Which of 8 crystals of space group Imm2 has a maximum zone-centre phonon frequency without LO shift of 337 cm⁻¹ within 20 cm⁻¹? Candidates are calculated one at a time with PBEsol in VASP 6.6.1. The candidates and their known mean atomic mass values are as follows.

| candidate | mean atomic mass (u) |
|---|---|
| Al2GaSbP2 | 51 |
| MgZn2O3 | 34 |
| CsTlP2S6 | 59 |
| AlGa3InAs5 | 73 |
| Cd2Hg3Te3Se2 | 137 |
| SrTi2PbO6 | 49 |
| Al2Ga3As2P3 | 51 |
| NaLaZr2O6 | 44 |

For crystals of space group Imm2, earlier results show that those with a higher mean atomic mass mostly have a lower maximum zone-centre phonon frequency without LO shift. The next candidate is chosen on this basis.

Starting with CsTlP2S6, the calculated maximum zone-centre phonon frequency without LO shift is 625 cm⁻¹. Since the value exceeds the target, AlGa3InAs5 is chosen next for its higher mean atomic mass of 73 u. Result: 369 cm⁻¹. The result is above the target, so the next candidate has a higher mean atomic mass: Cd2Hg3Te3Se2, at 137 u. It gives 170 cm⁻¹. The mean atomic mass window set by the results and the search rule, 73 u to 137 u, contains no untried candidate, so the search ends without a match. The closest result was for AlGa3InAs5, which gave 369 cm⁻¹.